### Which biaxial strain in the (001) plane gives Pr2CuO4 (I4/mmm) the wanted volume per atom

Here I determine the biaxial strain in the (001) plane at which Pr2CuO4 (I4/mmm) reaches a volume per atom of 14.359 Å³, within 0.020 Å³, by calculation with MACE-MPA-0 in MACE 0.3.16. For the calculations, I am limited to -1, -0.5, 0, +0.5 and +1 %.

Starting at −1 %, I get 14.063 Å³. So far the value is too low. From physics, stretching a crystal usually gives it more volume. I therefore continue with 0 %, and the result is 14.250 Å³. From the last two points, a straight line gives roughly +0.58 %. The closest setting I can use is +0.5 %, and it gives 14.347 Å³. I am now within the tolerance of the target and stop after three runs.